Search among crystals of space group Fm-3m for a wanted longitudinal speed of sound

Target longitudinal speed of sound 4.566 km/s, tolerance 0.200 km/s, among 9 crystals of space group Fm-3m. Calculations one candidate at a time, LDA in VASP. Volume per atom of each candidate, from earlier calculations:

\begin{tabular}{lr}
\hline
candidate & volume per atom (Å³) \\
\hline
BaSrTi2O6 & 11.9 \\
Tl2TeCl6 & 25.7 \\
BaCaLi2H6 & 10.4 \\
Cs2NaBiF6 & 17.8 \\
SrCaTi2O6 & 11.3 \\
SrHf2PbO6 & 13.5 \\
Cs2TeCl6 & 28.5 \\
LiPt7 & 14.4 \\
Ba2TiSnO6 & 13.0 \\
\hline
\end{tabular}

Among crystals of space group Fm-3m, those with a larger volume per atom have mostly had a lower longitudinal speed of sound in earlier results. The choice follows this trend.

For SrCaTi2O6, calculated first, the result is 8.810 km/s. Since the value is above the target, Tl2TeCl6 follows, with its larger volume per atom of 25.7 Å³. It gives 2.784 km/s. Being below the target, this result points to a crystal with a smaller volume per atom. LiPt7, whose volume per atom is 14.4 Å³, gives 4.520 km/s. This crystal is the one sought. Search complete.